Calculations with revPBE in SIESTA are used to find the biaxial strain in the (0001) plane that gives MoP (WC type) a Fermi velocity of 6.385 ×10⁵ m/s, with a tolerance of 0.030 ×10⁵ m/s. Runs are available at -3, -2, -1 and 0 % and at no intermediate or further settings.

The first calculation is done at -3 % and gives 6.588 ×10⁵ m/s. The first run used a setting at one end of the available range, and the result was too high. Only settings on one side are therefore left, and -1 % was run next. It gave 6.178 ×10⁵ m/s. The straight line through the two most recent results crosses the target at about -2.0 %. At -2 %, the nearest setting available, the result is 6.403 ×10⁵ m/s. Since this is close enough to 6.385 ×10⁵ m/s, the search is complete.